Calculations with PBEsol in VASP locate the pressure that brings the Young's modulus of InTlSe2 (I4/mcm) to 56 GPa, within 2 GPa. Values exist only at 0, 1.5, 3, 4.5 and 6 GPa, with no intermediate settings.

A first calculation at 0 GPa yields 38 GPa.

A value below the target at the outermost setting leaves settings on one side only. The next, 3 GPa, yields 55 GPa.

This is within the tolerance of the target, and the search ends.